Which of 14 sheets that contain chlorine has an electron affinity of 2.0 eV, within 0.1 eV? The electron affinity is calculated with HSE06@PBE in GPAW for one candidate at a time. Before these calculations, all structures were relaxed with PBE+D3(BJ).

The table below lists the band gap of every candidate, taken from earlier calculations.

```
candidate                     form  band gap (eV)
In2NCl                single layer           1.82
ZrCl2                     2 layers           1.44
MgZnCl4               single layer           6.06
AlAgCl4                   2 layers           4.65
NbS2Cl2               single layer           2.52
YCl3                  single layer           6.62
Mg2Br3Cl              single layer           6.12
LuYCl6                    3 layers           6.38
Ga2Te2ICl                 2 layers           2.44
ZnCdCl4                   2 layers           5.21
AlCl3                     2 layers           6.82
MgCl2                 single layer           7.43
Re3Se4Cl              single layer           1.82
CaCl2      turned 180°, Cl over Cl           7.27
```

Within sheets that contain chlorine, earlier results link a larger band gap to a smaller value of electron affinity in most cases. The candidates are chosen accordingly. First, ZrCl2 is calculated, giving an electron affinity of 2.7 eV. This result is too high, so the next candidate has a larger band gap: NbS2Cl2, with 2.52 eV. It gives 3.4 eV. The value for NbS2Cl2 departs from the expected trend and moves away from the target. This shows that the band gap is not the sole influence. The search continues. To bring the value down, the next candidate is MgZnCl4, with a larger band gap of 6.06 eV. Its result is 2.9 eV. To bring the value down, the next candidate is MgCl2, with a larger band gap of 7.43 eV. Its result is 1.8 eV. From a linear estimate, the target corresponds to a band gap of about 7.18 eV. The search continues with CaCl2, whose band gap of 7.27 eV is nearest, and obtains 1.8 eV. The result lies below the target. The search therefore moves to AlCl3, whose band gap is smaller at 6.82 eV, and obtains 2.0 eV. This is the crystal that was looked for, and the search ends.